In this example we have 12 crystals that contain arsenic and want to find one whose effective electron mass is 0.51 mₑ, within 0.02 mₑ. The effective electron mass is calculated for one candidate at a time, using PBE in SIESTA 5.4.2. Earlier calculations have already provided the band gap for every candidate, as shown in the table below.

```
candidate   structure  band gap (eV)
Tl9SbAs2S9       P3m1          1.332
AlGaInAs3          Cm          0.352
K2Be2BiAs       P-6m2          0.342
Al5InAs3P3         Cm          1.235
BaCaAsI          Pmm2          0.601
TaNbAs2O10     Pmc2_1          2.600
Al2GaBAs4       P-42m          0.587
AlGaInAs3        Imm2          0.397
Ga5AsP4         I-4m2          1.231
LaAsO4         Cmc2_1          1.637
Al8AsP7            Cm          1.480
Al2InAsP2        Imm2          1.281
```

Earlier work on crystals that contain arsenic shows a trend that helps here, since a larger band gap tends to come with a larger effective electron mass. Following this trend, we can pick the next candidate more sensibly. A first calculation for TaNbAs2O10 gives 0.77 mₑ. This is too high, so we next try a crystal with a smaller band gap: LaAsO4, whose band gap is 1.637 eV. It gives 0.57 mₑ. Estimate by straight line: band gap ≈ 1.348 eV. Next Tl9SbAs2S9 (1.332 eV): 0.50 mₑ. Since this result falls within the tolerance, we have found the crystal that matches 0.51 mₑ, after three runs.